# Screening crystals that contain oxygen for a target maximum zone-centre phonon frequency without LO shift

We seek a crystal with a maximum zone-centre phonon frequency without LO shift of 674.27 cm⁻¹, within 100.00 cm⁻¹, among 11 crystals that contain oxygen. Each candidate is calculated in turn with PBE+D3(BJ), using VASP 6.6.1.

Previous calculations have determined the volume per atom of all candidates. The table gives these results.

| candidate | volume per atom (Å³) |
|---|---|
| NaHO (P2_1/m) | 9.9 |
| PdSO (R3m) | 16.0 |
| WMoO4 (Cm) | 11.5 |
| CdO (P4/nmm) | 13.9 |
| CuAuO4F2 (C2) | 13.3 |
| ZnPb3O4 (P4mm) | 18.4 |
| BiBrO (P4/nmm) | 20.9 |
| ZnSn5O6 (Pmm2) | 17.5 |
| PtIrO4 (P-3m1) | 11.9 |
| LiNbSe2O7 (Cmcm) | 13.4 |
| MgZnH4O4 (C2/m) | 8.0 |

For crystals that contain oxygen, the maximum zone-centre phonon frequency without LO shift has mostly decreased as the volume per atom increased in earlier results. The choice of the next candidate follows this pattern.

PtIrO4 is calculated first. The result is 570.77 cm⁻¹.

This result is too low. A crystal with a smaller volume per atom is taken next. This is NaHO, with a volume per atom of 9.9 Å³, and it gives 3687.54 cm⁻¹.

Fitting a straight line through the last two results points to a volume per atom of about 11.8 Å³. WMoO4 is the closest candidate left, at 11.5 Å³, and gives 709.63 cm⁻¹.

It meets the target of 674.27 cm⁻¹ within the tolerance. The search ends after three runs.